Ga4Sb3P (P-43m): setting the density by share of Ga replaced by Al

At which share of Ga replaced by Al does the density of Ga4Sb3P (P-43m) reach 4.3 g/cm³, within 0.1 g/cm³? Calculations with PBEsol in the unnamed code answer this. Runs are possible only at 0, 25, 50, 75 and 100 %.

At 50 %, the first run gives 4.6 g/cm³. Since the value is too high and a single run cannot tell the direction, 75 % is tried next, giving 4.3 g/cm³. The target of 4.3 g/cm³ is met within the tolerance, and the search is complete after two runs.